Selecting from crystals of space group P3m1 by density

The target is a density of 6.65 g/cm³, within 0.07 g/cm³. The candidates are 8 crystals of space group P3m1. Each is calculated in turn with MACE-MPA-0+D3(BJ) in MACE.

The table below lists the known mean atomic mass of each candidate.

```json
[
  {"candidate": "MgZnCd2Te4", "mean atomic mass (u)": 103},
  {"candidate": "ScGaIn2P4", "mean atomic mass (u)": 59},
  {"candidate": "CdHg2Te3", "mean atomic mass (u)": 149},
  {"candidate": "ScGaIn2N4", "mean atomic mass (u)": 50},
  {"candidate": "ScGaIn2As4", "mean atomic mass (u)": 81},
  {"candidate": "HgCdSe2", "mean atomic mass (u)": 118},
  {"candidate": "GaIn3Te4", "mean atomic mass (u)": 116},
  {"candidate": "Zr2Hf2Se5S3", "mean atomic mass (u)": 86}
]
```

Among crystals of space group P3m1, a higher mean atomic mass mostly goes with a higher density. Earlier results show this. We use it to pick the next candidate. The first calculation is for CdHg2Te3. It yields 7.04 g/cm³. The result lies above the target. So we move to a lower mean atomic mass. HgCdSe2, with 118 u, gives 6.67 g/cm³. This crystal fits. The search is complete after two runs.